## CSO (R3m): reaching a target minimum direct gap by varying the biaxial strain in the (10-10) plane

The question here is at which biaxial strain in the (10-10) plane the minimum direct gap of CSO (R3m) comes to 8.729 eV, to within 0.010 eV. Calculations with DD-r2SCANH in the unnamed plane-wave code are used to find it. All structures had first been relaxed with HSE06+D3, and the calculations were then done on those structures. The settings open to us are limited to -1, 0, +1 and +2 %, so only these can be considered.

We start with +2 % and obtain 8.928 eV. Too high at the first, end-of-range setting. That leaves settings on one side only. The next, 0 %, gives 8.790 eV. A linear estimate from the last two runs points to about -0.9 %. The nearest setting we can use is -1 %, and it gives 8.728 eV. Since this falls within the tolerance, the search ends after three runs.